Here we search for a maximum zone-centre phonon frequency without LO shift of 272 cm⁻¹, within 20 cm⁻¹, among 10 crystals of space group P4/nmm. Candidates are calculated one at a time with PBE in GPAW 26.7.0.

Earlier calculations give the volume per atom of each candidate, listed in the table below.

| candidate | volume per atom (Å³) |
|---|---|
| TiCu | 14.5 |
| BeInP | 18.1 |
| NaAuTe | 25.9 |
| SrAgHSe | 20.2 |
| SnClF | 20.3 |
| MnWAs | 14.2 |
| SrAgSeBr | 26.8 |
| SrAgOF | 15.9 |
| NaCuTe | 23.1 |
| NaAgTe | 26.1 |

Earlier results tell us something useful here: among crystals of space group P4/nmm, the maximum zone-centre phonon frequency without LO shift is mostly lower when the volume per atom is larger. The choice of candidates follows this trend. We start with TiCu. Its maximum zone-centre phonon frequency without LO shift is 298 cm⁻¹. The value is too high, so we choose SrAgOF, which has a larger volume per atom of 15.9 Å³. The calculation gives 360 cm⁻¹. Unexpectedly, SrAgOF lands further from the target than before. The volume per atom alone does not decide the result. We keep searching. We need a lower result, which points to a larger volume per atom. BeInP, with 18.1 Å³, gives 545 cm⁻¹. This goes against the rule of thumb: BeInP takes us further from the target. Clearly the volume per atom is not the only factor, and the search goes on. We need a lower result, which points to a larger volume per atom. NaCuTe, with 23.1 Å³, gives 156 cm⁻¹. From a linear estimate based on the last two runs, the target should lie at a volume per atom near 21.6 Å³. The closest candidate left is SnClF, with 20.3 Å³. Its result is 277 cm⁻¹. That is close enough to the target of 272 cm⁻¹, so the search ends with this crystal after five runs.